Calculations with HSE06@PBE in GPAW are used to find the biaxial strain in the (0001) plane at which MgI2 (CdI2 type) has a minimum direct gap of 4.566 eV, within 0.020 eV. These calculations start from structures relaxed with another method, PBE+D3(BJ). Runs are available only at the following settings: -1.2, 0, +1.2 and +2.4 %.

The first run, at 0 %, gives 4.746 eV.

Too high, but a single run cannot show which way to move. The second run, at −1.2 %, yields 4.817 eV.

Drawing a straight line through the last two results puts the target near +3.0 %. The next run uses +2.4 % and gives 4.374 eV.

A straight line through the last two runs reaches the target at about +0.8 %. The nearest available setting is +1.2 %, which gives 4.559 eV.

The result matches the target 4.566 eV within the tolerance, so no further runs are needed.

Each run mentioned so far is listed below, ordered by the time it was made.

```
strain (%),minimum direct gap (eV)
0,4.746
-1.2,4.817
2.4,4.374
1.2,4.559
```